At which strain along [001] under uniaxial stress does the transverse strain of Sn (I4_1/amd) reach -0.22 %, within 0.03 %? I answer this with r2SCAN calculations in VASP 6.6.1. Runs were possible only at -1, -0.5, +0.5 and +1 %, so the answer is limited to these settings.

I start at -1 %, which gives 0.31 %.
Because a crystal that is stretched in one direction usually shrinks across it and the current value is too high, the next setting to try is -0.5 %. It gives 0.16 %.
The last two runs, joined by a straight line, point to about +0.77 %. I take +1 % as the nearest setting and obtain -0.24 %.
That is close enough to the target of -0.22 %, and the search ends here.

The following table gives every run from the steps above, listed in the order I ran them.

| strain (%) | transverse strain (%) |
|---|---|
| -1 | 0.31 |
| -0.5 | 0.16 |
| 1 | -0.24 |